Volume per atom among crystals of space group P-3m1 that contain tin

The aim is to find, among 9 crystals of space group P-3m1 that contain tin, one with a volume per atom of 17.9 Å³ within 0.2 Å³. Candidates are calculated one after the other with MACE-MPA-0 in MACE.

The known mean atomic mass of the candidates is as follows.

| candidate | mean atomic mass (u) |
|---|---|
| CuPdSn2 | 101.8 |
| CuPd3Sn4 | 107.2 |
| CuPtSn2 | 124.0 |
| Ni2SnBi | 111.3 |
| Ni6Cu2AuSn3 | 86.0 |
| SnPb2S3 | 104.9 |
| Mn3Cu3Sn2 | 74.1 |
| ZnAu2SnO4 | 80.3 |
| Zr3SnPb2O9 | 63.4 |

For crystals of space group P-3m1 that contain tin, earlier results indicate that the volume per atom is mostly larger where the mean atomic mass is higher. The choice of candidates follows this.

1. The first candidate is Ni6Cu2AuSn3, with a volume per atom of 13.9 Å³.
2. Below the target, the search moves to a higher mean atomic mass and takes CuPd3Sn4 (107.2 u). This gives 20.5 Å³.
3. A linear estimate from the last two results places the target near a mean atomic mass of 98.8 u. The closest remaining candidate is CuPdSn2, at 101.8 u, with 20.1 Å³.

The search produced no match. Its rule and the results obtained narrow the required mean atomic mass to between 86.0 u and 101.8 u, and no candidate still untested lies in that range. Of the crystals computed, CuPdSn2 gave the closest value, 20.1 Å³.